A work function of 4.479 eV, within 0.050 eV, was sought among 13 films that contain zirconium by calculating one candidate at a time with PBEsol in VASP 6.6.1. The following table gives the mean nearest-neighbour distance of the candidates, taken from earlier calculations.

```
candidate        crystal structure                     film  mean nearest-neighbour distance (Å)
ZrAlMoN3(110)                 I4mm                    4.3 Å                               2.0376
Zr2SnC(11-20)             P6_3/mmc                    5.0 Å                               2.3823
ZrHfSe4(11-20)                R-3m                    9.9 Å                               2.6150
Zr4CuAg(100)                  C2/m                   22.7 Å                               2.8495
ZrTiN2(11-20)                P-6m2                    9.1 Å                               2.0818
ZrTaC2(001)                      –   9 Å, Zr at the surface                               2.2149
Zr2CN(11-20)                  R-3m                    9.8 Å                               2.2172
ZrHf3Si4(100)                    –  14 Å, Zr at the surface                               2.5501
ZrCd2(110)                  I4/mmm                    4.4 Å                               2.9559
MgZrSb2(11-20)                R-3m                    6.0 Å                               2.8681
ZrHf3Ti2N6(100)               C2/m                   14.1 Å                               2.1388
ZrNiSn(110)           half-Heusler                   10.7 Å                               2.5604
ZrAl2(10-10)              P6_3/mmc                    4.6 Å                               2.7078
```

Among films that contain zirconium, a larger mean nearest-neighbour distance has been found in earlier results to go mostly with a larger work function, and the choice of candidates was guided accordingly. The calculation for Zr2CN(11-20), taken first, gave 3.146 eV. This result is too low, so a candidate with a larger mean nearest-neighbour distance was taken next: MgZrSb2(11-20), with a mean nearest-neighbour distance of 2.8681 Å. It gave 4.482 eV. This crystal is thus the one that was looked for, and no further candidates were calculated.